# Determination of the biaxial strain in the (001) plane that yields a prescribed minimum direct gap in K2TiHgTe4 (I-42m)

The aim is a minimum direct gap of 2.215 eV for K2TiHgTe4 (I-42m), with a tolerance of 0.020 eV. The required biaxial strain in the (001) plane is located by a series of HSE06 calculations in VASP. The geometries used here had been obtained beforehand by relaxation with PBE. The settings considered here are restricted to -4.5, -3, -1.5 and 0 %.

A first calculation at −1.5 % gives 2.112 eV.

The result falls short of the target. A second run, at −3 %, is needed to establish the direction, and it gives 2.002 eV.

A straight line through the last two runs reaches the target at about −0.1 %. The nearest available setting, 0 %, gives 2.210 eV.

The target is thus reached within the tolerance, and the search was completed after three runs.

For reference, the runs discussed above are collected in the table below in the sequence in which they were carried out.

```json
[
  {"strain (%)": -1.5, "minimum direct gap (eV)": 2.112},
  {"strain (%)": -3, "minimum direct gap (eV)": 2.002},
  {"strain (%)": 0, "minimum direct gap (eV)": 2.210}
]
```